## Identification of a crystal with a specified band gap among crystals that contain aluminium

A band gap of 1.0 eV, within 0.1 eV, is to be found among 17 crystals that contain aluminium. Calculations with PBE+D3(BJ) in GPAW are carried out for one candidate at a time. The crystal structures had been relaxed beforehand with PBE.

The mean atomic mass of each candidate is already known and is listed in the table below.

```
candidate      structure  mean atomic mass (u)
Al3GaO6               Cm                 24.67
AlInO3              C2/m                 37.96
SrAl2S4             Cccm                 38.55
AlGaIn2As2P2          P1                 67.27
Al3Ga2InP6            Cm                 43.42
Al2GaP3               Cc                 36.10
GaAlP2              P3m1                 39.66
Al2Ga3As3P2         Imm2                 54.98
AlGaAsN             P3m1                 46.41
AlGa2P3             P3m1                 43.23
GaAlN2             F-43m                 31.18
AlGa5In2As6N2         Cm                 67.67
AlGaSbP             Pmm2                 62.36
GaAlP2               R3m                 39.66
AlGa2As3            P3m1                 65.20
GaAlAs2           Pmn2_1                 61.64
Al2SbAs           Pca2_1                 62.66
```

The selection makes use of the observation, from earlier results for crystals that contain aluminium, that a higher mean atomic mass is mostly accompanied by a smaller band gap. For the first candidate, AlInO3, the calculation gives 2.2 eV. The value is too high. The next candidate is therefore Al2Ga3As3P2, whose mean atomic mass is higher, at 54.98 u, and for which 1.3 eV is obtained. From a straight line through the two most recent results, a mean atomic mass of about 60.65 u is expected to meet the target. The next candidate is GaAlAs2, whose mean atomic mass of 61.64 u comes closest, and the result is 0.9 eV. With this, the crystal that was sought has been found.